Tuning the effective hole mass of ZrSiC2 (P6_3mc) by biaxial strain in the (0001) plane

At which biaxial strain in the (0001) plane does the effective hole mass of ZrSiC2 (P6_3mc) reach 0.850 mₑ, within 0.008 mₑ? This is answered here by calculations with PBE in VASP 6.6.1. For reference, the available settings are -0.75, 0, +0.75 and +1.5 %, and no others.

The search starts at 0 %, with a result of 0.751 mₑ. This is too low. One run does not show which way to go, so a second run is made at +0.75 %. It gives 0.804 mₑ.

A linear estimate from the last two runs puts the target near +1.40 %. The closest setting that can be used is +1.5 %, and it gives 0.855 mₑ. This lies within the tolerance, so the search ends after three runs.